# Finding the thickness of a hydrogen-capped film with (0001) faces at which Si (P6_3/mmc) reached a chosen band gap

The question was at which thickness of a hydrogen-capped film with (0001) faces Si (P6_3/mmc) would have a band gap of 0.659 eV, to within 0.030 eV. Calculations with PBE in VASP 6.6.1 were used to answer it. Calculations could be done only for the settings 6.4, 9.5, 12.7 and 15.9 Å, and no values between or beyond these were available.

The first run, at 6.4 Å, gave 1.220 eV.

Since the first run had been at the end of the available settings and its value was too high, the remaining candidates all lay on one side. Running 9.5 Å next gave 0.900 eV.

The last step had not gone far enough, although the direction was correct. The next run, at 15.9 Å, gave 0.668 eV.

Since this lay within the tolerance, no further runs were needed, and three runs had been made in total.